## Reaching a set minimum direct gap in WTeS (P-3m1) by adjusting the number of layers

This section searches for the number of layers at which WTeS (P-3m1) has a minimum direct gap of 1.699 eV, within 0.007 eV. The runs use r2SCAN in GPAW. These calculations start from structures that had already been relaxed with PBE+D3(BJ). At present, the runs are limited to 1, 2, 3 and 5 layers.

Starting at 2 layers gives a value of 1.778 eV.

One run cannot show the direction, and this one came out too high. The next run, at 5 layers, gives 1.644 eV.

With the target somewhere between 2 layers and 5 layers, the next choice is 3 layers, which gives 1.695 eV.

With the target of 1.699 eV met within the tolerance, the search ends.

For reference, the runs described above appear in the following table in the sequence in which they were performed.

| layers | minimum direct gap (eV) |
|---|---|
| 2 | 1.778 |
| 5 | 1.644 |
| 3 | 1.695 |